For AlB5P6 (Amm2), the pressure was sought at which the calculated lattice parameter c equals 17.633 Å within 0.004 Å. All runs used GFN1-xTB in tblite. Only the settings 0, 1.5, 3 and 6 GPa were accessible in the calculations.

At 0 GPa, the initial value is 17.709 Å. It is known that pressure usually shortens the lattice parameters. With the current value too high, 1.5 GPa is chosen next and yields 17.686 Å. Next, 6 GPa is chosen as the available setting nearest to 5.0 GPa, where a straight line through the last two results meets the target. It gives 17.631 Å. This lies within the tolerance, so the search ends here.